Which of 8 crystals of space group P6/mmm that contain boron has a density of 6.0 g/cm³ within 0.4 g/cm³? Density is calculated one candidate at a time with MACE-MPA-0 in MACE 0.3.16.

Mean atomic mass, already known, for each candidate:

```
candidate,mean atomic mass (u)
YIr3B2,115
CrB2,25
TiB2,23
NdIr3B2,124
HfB2,67
CrMoB4,32
ZrB2,38
YB2,37
```

For crystals of space group P6/mmm that contain boron, earlier results link a higher mean atomic mass mostly to a higher density. The choice of candidates follows this.

Candidate 1 is NdIr3B2, with a density of 14.8 g/cm³. The value is above the target, so the next candidate has a lower mean atomic mass. This is ZrB2 (38 u), which gives 6.0 g/cm³. This crystal is the one looked for, and the search ends here.